### Mean nearest-neighbour distance of GaIn5Se6 (single layer) as a function of biaxial strain in its plane

The question is: what biaxial strain in its plane brings the mean nearest-neighbour distance of GaIn5Se6 (single layer) to 2.6296 Å, to within 0.0020 Å? The calculations use PBE in VASP 6.6.1. Runs can be done at 0, +1.2, +2.4 and +4.8 %, and at no other setting.

At 0 %, the first run gives 2.6185 Å. The next run uses +1.2 % and gives 2.6301 Å. This choice follows from two facts: the value so far is too low, and stretching a crystal usually moves its atoms apart. This result is within the tolerance, and the search ends after two runs.